# Searching crystals of space group R-3m for a target minimum direct gap

Which of 11 crystals of space group R-3m has a minimum direct gap of 6.85 eV, within 0.20 eV? The minimum direct gap is calculated with r2SCAN in GPAW for one candidate at a time. For each candidate, earlier calculations give the volume per atom shown in the table.

| candidate | volume per atom (Å³) |
|---|---|
| CaCN2 | 14.5 |
| TlBiTe2 | 35.4 |
| GaP | 20.6 |
| SnCN2 | 16.1 |
| K4HgP2 | 35.5 |
| NaAuBr2 | 25.4 |
| HgPbS2 | 23.7 |
| NaYS2 | 22.6 |
| NaScF4 | 12.0 |
| Sc3Zn2InO8 | 12.1 |
| GeSnTe2 | 29.2 |

For crystals of space group R-3m, earlier results indicate that the minimum direct gap is mostly smaller where the volume per atom is larger. The search uses this as a guide.

Calculated first, NaYS2 gives 3.55 eV. That is too low, so a crystal with a smaller volume per atom comes next: NaScF4, whose volume per atom is 12.0 Å³. It gives 6.92 eV. The crystal thus meets the target within the tolerance, and the search ended.